Question: at which biaxial strain in the (0001) plane does the in-plane stress of Al3In3As5P (P3m1) reach -4.189 GPa, within 0.400 GPa? Calculations with PET-OMAD-S in UPET answer it. Runs are possible only at -3, -1.5, +1.5 and +3 %.

Starting at -1.5 %, the calculation returns -1.986 GPa. Because more stretching needs more tensile stress, a value that is too high calls for a step toward -3 %. That run yields -4.157 GPa. That is within the tolerance. The search ends after two runs.